Which of 11 crystals that contain aluminium has a bulk modulus of 27 GPa, to within 6 GPa? We calculate the bulk modulus one candidate at a time with PET-OMat-S+D3(BJ) in UPET.

For each candidate the mean nearest-neighbour distance is already known from earlier calculations:

| candidate | structure | mean nearest-neighbour distance (Å) |
|---|---|---|
| Sc4AlInN6 | Cmmm | 2.1621 |
| Cs2NaAlCl6 | Fm-3m | 2.6488 |
| AlGaInN3 | C2/m | 2.1050 |
| Sc5AlGaN7 | Cm | 2.1568 |
| Al4GaInSb2As4 | Cm | 2.5031 |
| Al3Ga3As5P | P3m1 | 2.4315 |
| Sc2AlN3 | R3 | 2.0071 |
| Al5Ga3Sb7As | P1 | 2.6026 |
| AlGa4InAs6 | R3 | 2.4719 |
| Sc6AlInN8 | C2/m | 2.1704 |
| AlIn3Sb3As | R3m | 2.6411 |

Earlier work on crystals that contain aluminium shows that their bulk moduli mostly fall as their mean nearest-neighbour distances grow, so the mean nearest-neighbour distance of a candidate is a fair guide to its bulk modulus. The first candidate is Al3Ga3As5P, and its bulk modulus comes out as 72 GPa. Too high, so we pick a larger mean nearest-neighbour distance. For Al5Ga3Sb7As, with 2.6026 Å, we get 54 GPa. This is too high, so we go to a crystal with a larger mean nearest-neighbour distance: Cs2NaAlCl6, whose mean nearest-neighbour distance is 2.6488 Å. It gives 24 GPa. The search ends here, since this crystal is the one sought.